Screening of crystals of space group P6/mmm that contain silicon for a target lattice parameter a

We searched 13 crystals of space group P6/mmm that contain silicon for a crystal whose lattice parameter a equals 5.497 Å to within 0.060 Å, calculating one candidate at a time with MACE-MPA-0 in MACE 0.3.16.

The table below lists the mean atomic mass, known in advance for each candidate.

```json
[
  {"candidate": "ZrPt6Si6", "mean atomic mass (u)": 110.02},
  {"candidate": "BaTiIr6Si4", "mean atomic mass (u)": 120.90},
  {"candidate": "YMn6Si2Ge2Sn2", "mean atomic mass (u)": 65.95},
  {"candidate": "BaNbIr6Si4", "mean atomic mass (u)": 124.66},
  {"candidate": "HfCo6Si6", "mean atomic mass (u)": 53.89},
  {"candidate": "LuSi2", "mean atomic mass (u)": 77.05},
  {"candidate": "LaZn3Si2", "mean atomic mass (u)": 65.20},
  {"candidate": "CaZrIr6Si4", "mean atomic mass (u)": 116.41},
  {"candidate": "HfSi2", "mean atomic mass (u)": 78.22},
  {"candidate": "CoSi2", "mean atomic mass (u)": 38.37},
  {"candidate": "Ir6MoSi6", "mean atomic mass (u)": 109.06},
  {"candidate": "YMn6Si4Ge2", "mean atomic mass (u)": 52.01},
  {"candidate": "ZrNi6Si6", "mean atomic mass (u)": 47.07}
]
```

For crystals of space group P6/mmm that contain silicon, previous results indicated that a higher mean atomic mass was mostly accompanied by a larger lattice parameter a. This trend was used to choose the next candidate.

A first calculation for YMn6Si4Ge2 yielded a lattice parameter a of 5.069 Å.

As the last result was too low, the search moved to a higher mean atomic mass and took LuSi2 (77.05 u), giving 4.019 Å.

The result for LuSi2 moved away from the target, against the rule of thumb, so the mean atomic mass did not determine the outcome by itself. The search continued. Since the value fell short of the target, the next candidate had a higher mean atomic mass. This was BaNbIr6Si4 (124.66 u), which gave 5.570 Å.

A straight line through the last two results placed the target at a mean atomic mass of about 122.42 u. Of the remaining candidates, BaTiIr6Si4 came closest (120.90 u) and gave 5.595 Å.

The result of BaTiIr6Si4 did not follow the expected trend and moved away from the target. This indicated that the mean atomic mass did not account for everything, and the search proceeded. Since the value exceeded the target, the next candidate had a lower mean atomic mass. This was CaZrIr6Si4 (116.41 u), which gave 5.531 Å.

With this result, the crystal that was looked for had been found.